The question is at which pressure the change in volume per atom of In2AgAu (P3m1) reaches -5.8 %, within 0.2 %. Calculations with PBEsol in VASP answer it. Calculations are available only at 1, 2, 3 and 4 GPa, so the answer must be chosen from these settings.

A first calculation at 1 GPa yields -2.4 %. A value above the target at the extreme first setting leaves only the settings on one side. Of these, 2 GPa comes next and yields -3.7 %. A straight line through the two latest results gives about 3.6 GPa for the target. The nearest available setting, 4 GPa, yields -5.8 %. With this result inside the tolerance, the search stops.